The search covers 13 crystals that contain carbon and seeks an elastic constant C11 of 453.8 GPa, within 10.0 GPa, using PBEsol in the unnamed plane-wave code for one candidate after another.

Earlier calculations give the formation energy of each candidate, as the following table lists.

```
candidate  structure  formation energy (eV/atom)
MgSn3C4N8       R-3m                      -0.004
HfMoCN          P3m1                      -0.702
Ti2VC3         P-3m1                      -0.807
Ti2VCN2         I4mm                      -1.372
TiRuWC        P6_3mc                      -0.367
YGaCO         P6_3mc                      -1.389
Al2GeC      P6_3/mmc                      -0.049
WSiC2            R3m                       0.298
Nb2VCN2        P-6m2                      -0.918
TaVC2            R3m                       0.047
NbV5C3          P31m                      -0.504
WMoGeC          P3m1                      -0.002
NbC          WC type                      -0.206
```

The search relies on a trend from earlier results for crystals that contain carbon: where the formation energy is higher, the elastic constant C11 is mostly lower.

The search starts with Nb2VCN2, whose elastic constant C11 comes out at 554.2 GPa. The value is too high, so NbV5C3, with a higher formation energy of -0.504 eV/atom, comes next and gives 451.1 GPa. With this match, the search concludes after two runs.